Selection from crystals of four elements on the basis of band gap

Which of 13 crystals of four elements has a band gap of 0.792 eV, within 0.100 eV, was determined by calculating the band gap of the candidates one by one with r2SCAN in VASP. All calculations were performed on geometries previously relaxed with PBE. The following table gives the known mean atomic mass for each candidate.

| candidate | mean atomic mass (u) |
|---|---|
| ZrHfTi2O8 (Amm2) | 41.12 |
| ScInCdO4 (Imma) | 48.03 |
| KAgH2O2 (Pm) | 30.16 |
| Al2Ga2As3N (C2) | 54.02 |
| MnCoPd3Pt3 (P-4m2) | 127.30 |
| AlGaIn2Se6 (R3) | 80.02 |
| Mg3Sn3Se2S4 (P2/m) | 59.60 |
| Sn2Pb2SeS3 (R3m) | 103.37 |
| Cs4NbBiCl12 (P-3m1) | 69.94 |
| CoPdRu2Si8 (R-3m) | 49.35 |
| NaScZr2O6 (Amm2) | 34.64 |
| Li2WGeO6 (R-3) | 36.63 |
| Zr2Hf2CN3 (R-3m) | 74.18 |

Among crystals of four elements, a higher mean atomic mass has been found in earlier results to go mostly with a smaller band gap, and the selection was guided accordingly. The search was started with Mg3Sn3Se2S4, giving 0.000 eV. Since the value fell short of the target, ZrHfTi2O8, with a lower mean atomic mass of 41.12 u, was calculated next, yielding 2.747 eV. Fitting a straight line to the last two results pointed to a mean atomic mass of about 54.27 u. Next was Al2Ga2As3N, with 54.02 u, the nearest available. Result: 0.733 eV. With this value, the crystal sought was found, and no further candidates were examined.